**A search of crystals of three elements for a prescribed maximum zone-centre phonon frequency without LO shift**

The target is a maximum zone-centre phonon frequency without LO shift of 460.1 cm⁻¹, with a tolerance of 30.0 cm⁻¹, and the candidates are 17 crystals of three elements. Their maximum zone-centre phonon frequency without LO shift is calculated individually with SevenNet-0 in SevenNet. The following table lists the candidates together with their mean nearest-neighbour distance, taken from earlier calculations.

```json
[
  {"candidate": "TiVCo2", "structure": "Pmm2", "mean nearest-neighbour distance (Å)": 2.486},
  {"candidate": "Fe7PdPt8", "structure": "Cmmm", "mean nearest-neighbour distance (Å)": 2.666},
  {"candidate": "CeLuSn6", "structure": "P4/mmm", "mean nearest-neighbour distance (Å)": 3.271},
  {"candidate": "Co4NiGe", "structure": "P-6m2", "mean nearest-neighbour distance (Å)": 2.329},
  {"candidate": "TiAl2Co", "structure": "I4/mmm", "mean nearest-neighbour distance (Å)": 2.633},
  {"candidate": "ZrPdP2", "structure": "P4/nmm", "mean nearest-neighbour distance (Å)": 2.605},
  {"candidate": "V3Ga3N8", "structure": "P-6", "mean nearest-neighbour distance (Å)": 1.815},
  {"candidate": "Nb2GeO6", "structure": "P-3m1", "mean nearest-neighbour distance (Å)": 2.085},
  {"candidate": "MgCoF4", "structure": "Cmmm", "mean nearest-neighbour distance (Å)": 2.028},
  {"candidate": "GaCuF4", "structure": "R-3m", "mean nearest-neighbour distance (Å)": 2.061},
  {"candidate": "NiPdGe2", "structure": "P2_1/c", "mean nearest-neighbour distance (Å)": 2.434},
  {"candidate": "AlC2N", "structure": "P222_1", "mean nearest-neighbour distance (Å)": 1.683},
  {"candidate": "Na5LiF6", "structure": "P-3m1", "mean nearest-neighbour distance (Å)": 2.288},
  {"candidate": "MgGeO2", "structure": "R-3m", "mean nearest-neighbour distance (Å)": 2.184},
  {"candidate": "Ge3SnS4", "structure": "Cmmm", "mean nearest-neighbour distance (Å)": 2.730},
  {"candidate": "ZrNb2O6", "structure": "Immm", "mean nearest-neighbour distance (Å)": 2.174},
  {"candidate": "GaIn3N4", "structure": "P3m1", "mean nearest-neighbour distance (Å)": 2.096}
]
```

In earlier results for crystals of three elements, the mean nearest-neighbour distance and the maximum zone-centre phonon frequency without LO shift mostly move in opposite directions, a larger mean nearest-neighbour distance corresponding to a lower maximum zone-centre phonon frequency without LO shift. This trend directs the search. The first calculation, for TiAl2Co, yields a maximum zone-centre phonon frequency without LO shift of 314.3 cm⁻¹. Too low a result calls for a smaller mean nearest-neighbour distance. The candidate NiPdGe2, at 2.434 Å, gives 226.2 cm⁻¹. Against the expected tendency, NiPdGe2 lies further from the target than the previous candidate. The mean nearest-neighbour distance is thus not the only factor, and the search goes on. Since the value is too low, the search moves to a smaller mean nearest-neighbour distance and takes GaCuF4 (2.061 Å), which yields 454.9 cm⁻¹. The crystal sought has thereby been found, after three runs in total.